We want the volume per atom of Co3IrSi4 (R3) to come to 11.65 Å³, give or take 0.01 Å³, by changing the strain along [0001] under uniaxial stress. Each run is a calculation with SevenNet-0 in SevenNet. Only the following settings are available for runs: -1, 0, +1 and +2 %.

The run at 0 % comes first and gives 11.67 Å³. Because stretching a crystal usually gives it more volume, a result that is too high points toward -1 %. Running at -1 %, we obtain 11.64 Å³. The value falls within the tolerance, so no further runs are needed. In all, the search took two runs. If we interpolate between the runs, we find that 11.65 Å³ itself would be reached near -0.67 %.